# Finding a crystal with a chosen volume per atom among crystals of space group Pmm2

Here we search among crystals. There are 10 crystals of space group Pmm2 to choose from. We want a volume per atom of 11.57 Å³ (within 0.50 Å³). Each calculation uses the unnamed code with r2SCAN and covers one candidate. The table below lists the mean atomic mass of each candidate. These values are already known.

| candidate | mean atomic mass (u) |
|---|---|
| HfTi3O8 | 37.5 |
| BaZrO3 | 55.3 |
| GeSn3O8 | 46.4 |
| GaAl3N4 | 25.8 |
| Ga4SbN3 | 55.3 |
| HfSi3O8 | 32.6 |
| Ti3SiO8 | 25.0 |
| ZrSi3O8 | 25.3 |
| In4Sb3As | 112.4 |
| Ga4SbP3 | 61.7 |

Among crystals of space group Pmm2, a higher mean atomic mass mostly goes with a larger volume per atom. This guides our choice.

Our first calculation is for Ga4SbP3. It gives 22.16 Å³. Since the value exceeds the target, the next candidate should have a lower mean atomic mass. This is Ti3SiO8, at 25.0 u, which yields 10.78 Å³. A linear estimate from the last two results points to a mean atomic mass near 27.5 u. The closest remaining candidate is GaAl3N4, with 25.8 u. Its result is 10.66 Å³. Against expectation, GaAl3N4 moved us away from the target. The mean atomic mass does not settle everything. We continue the search. With the result below the target, the search moved to HfSi3O8, whose mean atomic mass is higher at 32.6 u, and obtained 9.72 Å³. The value for HfSi3O8 went the wrong way. A rule of thumb is only a tendency. Clearly the mean atomic mass is not the whole story. We keep searching. Since the value is too low, a crystal with a higher mean atomic mass is chosen next. This is HfTi3O8, with 37.5 u, and it gives 11.07 Å³. This crystal is the one we were looking for.